To identify a crystal with a mean nearest-neighbour distance of 2.49 Å (tolerance 0.02 Å) among 9 crystals of space group R-3m, candidates were calculated sequentially with MACE-MPA-0 in MACE.

The mean atomic mass of each candidate is already known and is listed below.

| candidate | mean atomic mass (u) |
|---|---|
| Ga4C3 | 45.0 |
| Mn2GaCo4Sn | 66.8 |
| TiWC2 | 63.9 |
| Pt3Ru2 | 157.5 |
| GaB12C2 | 14.9 |
| Al4C3 | 20.6 |
| In4C3 | 70.8 |
| MgSiP2 | 28.6 |
| NaTiS2 | 33.7 |

In earlier results for crystals of space group R-3m, mean atomic mass and mean nearest-neighbour distance mostly increase together. Candidates are chosen accordingly. Starting with NaTiS2, the result is 2.58 Å. The result exceeds the target. The next candidate has a lower mean atomic mass: MgSiP2 (28.6 u), which gives 2.49 Å. With this result the target of 2.49 Å is met. This is the crystal sought.